**Share of Rb replaced by K and the volume per atom of CsRb3I2Br2 (I4/mmm)**

The task for CsRb3I2Br2 (I4/mmm) is to find the share of Rb replaced by K that brings its volume per atom to 46.8 Å³, within 0.2 Å³, using PBE calculations in VASP. Available settings for the runs: 0, 33.3, 66.7 and 100 %, and no others.

At 33.3 %, the first calculation returns 49.4 Å³. The value lies above the target. Since one run cannot tell which direction helps, a second is made at 0 %, with 50.5 Å³.

The last step moved away from the target, so the search turns to 66.7 % on the opposite side, with 47.9 Å³. From the last two runs, a linear estimate gives roughly 95 %. The closest setting that can be run is 100 %, and it yields 46.7 Å³. That is within tolerance, so the search stops here.